At which thickness of a film with (11-20) faces does the mean nearest-neighbour distance of Mg2CdHgTe4 (P3m1) reach 2.7361 Å, within 0.0020 Å? We answer this with HSE06 calculations in the unnamed code. The setting must come from the list 4.6, 6.9, 9.2 and 11.4 Å, as these are the only values at which a run is possible.

We begin at 9.2 Å and obtain 2.7578 Å. This value is too high, and one run does not tell us which way to go, so we add a second run at 6.9 Å. It gives 2.7569 Å. The direction is correct, yet the step falls short. The next run, at 4.6 Å, lies further on and yields 2.7368 Å. Here the result reaches the target of 2.7361 Å within the tolerance, and the search ends.